**Determination of the biaxial strain in the (001) plane at which Al2CuRh (P4mm) reaches a specified mean nearest-neighbour distance**

The aim is to determine the biaxial strain in the (001) plane for which Al2CuRh (P4mm) attains a mean nearest-neighbour distance of 2.53 Å, within a tolerance of 0.01 Å. The calculations are carried out in VASP with BLYP. Calculations are available only at the following settings: -2, -1, 0, +1 and +2 %.

Starting at 0 %, the value obtained is 2.57 Å.

So far the result is too high. It is known that stretching a crystal usually moves its atoms apart. The search therefore moves to -2 %, which yields 2.53 Å. This lies within the tolerance around the target of 2.53 Å, and the search ends after two runs.